**Selecting a crystal from crystals of space group P4/mmm by its elastic constant C11**

Which of 10 crystals of space group P4/mmm has an elastic constant C11 of 215 GPa, within 10 GPa? I calculate the elastic constant C11 with PET-OMat-S in UPET 0.3.1, one candidate at a time.

From earlier calculations I already have the volume per atom for every candidate:

\begin{tabular}{lr}
\hline
candidate & volume per atom (Å³) \\
\hline
InAg2Au & 18.958 \\
Mg6Zn2CN & 16.389 \\
HfTaSi2 & 18.022 \\
TiGa2Ag & 16.355 \\
ScAl2GaN4 & 9.676 \\
WSeO2 & 18.663 \\
Co2PdRu & 13.138 \\
HfCrC2 & 10.879 \\
Ge2TeS & 24.023 \\
Fe4Ni3Pt & 11.917 \\
\hline
\end{tabular}

The choice follows what earlier results show for crystals of space group P4/mmm, namely that the elastic constant C11 tends to fall as the volume per atom rises.

My first run is for Mg6Zn2CN, and the result is 123 GPa.

Below the target. A crystal with a smaller volume per atom comes next, Co2PdRu with 13.138 Å³, giving 160 GPa.

That is too low, so I take a crystal with a smaller volume per atom next: Fe4Ni3Pt, whose volume per atom is 11.917 Å³. It gives 214 GPa.

The result lies within the tolerance, so this crystal is the one sought.